# How the biaxial strain in the (001) plane sets the mean nearest-neighbour distance of Ta2O5 (Cmmm)

We want to find the biaxial strain in the (001) plane at which the mean nearest-neighbour distance of Ta2O5 (Cmmm) reaches 1.9430 Å, within 0.0010 Å. To answer this, we run PBE calculations in CP2K. We are restricted here to a fixed set of settings, namely 0, +0.75, +1.5 and +2.25 %.

A first run at 0 % gives a value of 1.9331 Å. The result is too low. Physics helps with the next choice here: stretching a crystal usually moves its atoms apart. Following this, we move to +1.5 %, which gives 1.9516 Å.

A linear estimate from the last two runs points to about +0.80 %. The nearest setting we can use is +0.75 %, and it gives 1.9424 Å. With this, the target of 1.9430 Å is met within the tolerance, and we stop.